## Finding the biaxial strain in the (0001) plane that gives Sn3Se2S4 (P-3m1) the wanted volume per atom

Using MACE-MPA-0+D3(BJ) in MACE, we look for the biaxial strain in the (0001) plane at which Sn3Se2S4 (P-3m1) has a volume per atom of 23.892 Å³, give or take 0.060 Å³. We can only run the calculation at -1.5, -0.75, 0, +0.75 and +1.5 %.

Our first run is at +1.5 % and gives 24.167 Å³. So far the result is too high. We know that stretching a crystal usually gives it more volume, and that points the search toward 0 %. The run with 0 % gave 23.625 Å³. Following a straight line through the last two runs, the target falls at about +0.74 %. So the next run is at +0.75 %, the nearest available setting, giving 23.901 Å³. This meets the target of 23.892 Å³ within the tolerance, so no further runs are needed.